Calculations with PBEsol in GPAW are used to identify the pressure that brings the lattice parameter a of SiGe5 (P3m1) to 3.968 Å, within 0.002 Å. Results can be obtained at 0, 0.5, 1 and 1.5 GPa, and at no other settings.

An initial calculation at 1 GPa yields 3.973 Å.

The result so far is too high. The relation that pressure usually shortens the lattice parameters determines the side on which the search continues, and the calculation at 1.5 GPa yields 3.965 Å.

Although the results for the adjacent settings 1 GPa and 1.5 GPa enclose the target of 3.968 Å, both lie outside the tolerance. Of the two, 1.5 GPa gives the closer value, 3.965 Å. On a linear interpolation the target would be reached at about 1.31 GPa.